## Selecting from films that contain fluorine by ionisation energy

Calculations with r2SCAN in VASP were run on 12 films that contain fluorine, one at a time, to find one whose ionisation energy reached 3.8 eV within 0.2 eV. The band gap of each candidate was already known from earlier calculations:

```
candidate	crystal structure	film	band gap (eV)
BaCdAsF(100)	P4/nmm	4.4 Å	1.090
CaZnF4(001)	I4_1/a	11.0 Å	5.759
SrAgSF(100)	P4/nmm	8.1 Å	1.268
LiF(110)	rock salt	10.1 Å	6.964
GaInF6(11-20)	R-3	7.8 Å	4.238
PbF2(010)	Pnma	3.9 Å	5.271
NaMgF3(001)	Pnma	8.0 Å	6.755
LuF3(11-20)	P-3m1	5.8 Å	6.529
MoBiF6(10-10)	R-3	4.9 Å	1.951
RbSbF6(11-20)	R-3	3.9 Å	6.553
BeF2(0001)	P3_121	8.7 Å	8.009
SrBrF(100)	P4/nmm	10.4 Å	4.928
```

Previous results for films that contain fluorine had shown that the ionisation energy was mostly higher where the band gap was larger. This was used to pick candidates.

The first crystal calculated was MoBiF6(10-10), with a result of 5.4 eV. The last result was above the target. Next was BaCdAsF(100), chosen for its smaller band gap of 1.090 eV, and it gave 3.7 eV. That matched the target of 3.8 eV within the tolerance, and the search among crystals stopped here.